### Search for a target ionisation energy among films with (11-20) faces

Among 16 films with (11-20) faces, I want the one whose ionisation energy comes to 5.508 eV within 0.100 eV. The ionisation energy is calculated with PBEsol in SIESTA, candidate by candidate. Table of band gap for the candidates, taken from earlier calculations:

| candidate | crystal structure | film | band gap (eV) |
|---|---|---|---|
| MgZn2HgS4(11-20) | P3m1 | 3.9 Å | 2.828 |
| CdHgS2(11-20) | R3m | 8.3 Å | 1.366 |
| Al3Ga2SbAs4(11-20) | R3m | 4.1 Å | 1.687 |
| InAgO2(11-20) | R-3m | 9.8 Å | 0.481 |
| SrCuSb(11-20) | P6_3/mmc | 8.9 Å | 0.929 |
| Ga2InSbAs2(11-20) | P3m1 | 6.4 Å | 0.302 |
| GaInO3(11-20) | R3c | 5.3 Å | 1.350 |
| In5As2P3(11-20) | R3m | 6.3 Å | 0.500 |
| AlAs(11-20) | wurtzite | 8.0 Å | 1.665 |
| ScInN2(11-20) | R-3m | 6.5 Å | 0.402 |
| Mg4InSb(11-20) | R-3m | 4.8 Å | 0.490 |
| AgHF2(11-20) | R-3m | 9.2 Å | 1.844 |
| Ge(11-20) | P6_3/mmc | 8.1 Å, H-capped | 1.484 |
| Ga2SbAs(11-20) | R3m | 8.3 Å | 0.833 |
| Si3Ge(11-20) | R3m | 9.7 Å, H-capped | 0.952 |
| Sn2SeS(11-20) | R-3m | 8.3 Å | 0.733 |

Among films with (11-20) faces, a larger band gap has mostly gone with a higher ionisation energy in earlier results, so I let the band gap guide my choice.

Run 1 is SrCuSb(11-20), giving 3.529 eV. That is below the target. I move to a larger band gap and take MgZn2HgS4(11-20) (2.828 eV), which gives 6.070 eV. Above target, so I go to AgHF2(11-20), with a smaller band gap of 1.844 eV, and get 5.780 eV. Drawing a straight line through the last two points, I expect the target near a band gap of 0.921 eV. I take Si3Ge(11-20) (0.952 eV) and get 4.538 eV. Taking the last two results as a straight line, the target lies at a band gap near 1.649 eV, so I calculate AlAs(11-20) (1.665 eV) next: 5.482 eV. This is the crystal sought. Search finished after five runs.